At what strain along [0001] under uniaxial stress does the transverse strain of Mg2Cd3Te5 (R3m) come to −0.262 %, within 0.060 %? This is settled by calculations with r2SCAN in VASP 6.6.1. Calculations are available only at -2, -1, +1 and +2 %.

A first calculation at +2 % gives −0.552 %. The value so far is too low. Since a crystal that is stretched in one direction usually shrinks across it, the next setting is +1 %, which gives −0.279 %. The search thus ends after two runs, the target of −0.262 % being met within the tolerance.